Calculations with PBEsol in GPAW were run for TaVGe4 (Pmc2_1) to find the strain along [001] under uniaxial stress giving a volume per atom of 15.77 Å³, within 0.01 Å³. The available settings were -1, 0, +1 and +2 %, and no runs were made at other values.

At 0 %, the first calculation gave 15.83 Å³.

The next setting followed from physics: stretching a crystal usually gives it more volume. As the value was too high, we ran -1 %, which gave 15.77 Å³. That result was close enough to 15.77 Å³, so the search stopped after two runs.